Which of 12 crystals that contain chlorine has a volume per atom of 45.3 Å³, within 0.7 Å³? To find out, I calculated the volume per atom of the candidates one at a time with PBE+D3 in CP2K 2026.2. The known values of mean atomic mass for the candidates are these:

| candidate | structure | mean atomic mass (u) |
|---|---|---|
| CsRbBrCl | P4/mmm | 83.4 |
| AgCl | rock salt | 71.7 |
| Cs2LiSbCl6 | P4/mmm | 60.7 |
| CsRbIn2BrCl5 | Imm2 | 70.5 |
| Cs2GeSnBrCl5 | Pmmm | 71.4 |
| GaCuCl4 | Cmmm | 45.8 |
| MgZnCl4 | C2/m | 38.6 |
| Li2H4BrClO2 | P2_1/m | 16.5 |
| CaCl2 | fluorite | 37.0 |
| BiCl3 | P-31m | 78.8 |
| LiCl | CsCl type | 21.2 |
| CaCdCl4 | C2/m | 49.0 |

For crystals that contain chlorine, earlier results indicate that the volume per atom is mostly larger where the mean atomic mass is higher. The choice of candidates followed this.

For AgCl, the first candidate, the result was 21.3 Å³. That is too low, so I took a crystal with a higher mean atomic mass next: CsRbBrCl, with a mean atomic mass of 83.4 u. It gave 45.2 Å³. The search can stop here, as this crystal matches the target value, 45.3 Å³.